Tuning the lattice parameter a of SiSnPb2Sb4 (I-4) through the pressure

The task is to find the pressure at which SiSnPb2Sb4 (I-4) has a lattice parameter a of 8.303 Å. A deviation of 0.010 Å is allowed. Each run uses PET-MAD-S 1.6 in UPET. The runs are limited to 0, 1.5, 3 and 4.5 GPa.

The first setting tried is 0 GPa. It yields 8.379 Å.

The result so far is too high. We know that pressure usually shortens the lattice parameters. So the next run uses 1.5 GPa. It gives 8.307 Å.

The search ends here. At 1.5 GPa the value is 8.307 Å, which meets the target of 8.303 Å. It took two runs.